For Ge (P6_3/mmc), the question is at which biaxial strain in the (10-10) plane the mean nearest-neighbour distance reaches 2.438 Å, within 0.002 Å. Calculations with PBEsol in GPAW answer it one run at a time. The calculations can only be carried out at a fixed set of settings, namely -2.4, -1.6, -0.8 and 0 %.

We begin at 0 %, which gives 2.459 Å.

With the current result too high, physics offers a clear hint: stretching a crystal usually moves its atoms apart. Following that hint, the search moves to -0.8 %, which gives 2.447 Å.

A linear estimate from the last two runs puts the target near -1.40 %. The nearest setting we can use is -1.6 %, and it yields 2.437 Å.

The target of 2.438 Å has now been reached closely enough, and the search finishes after three runs.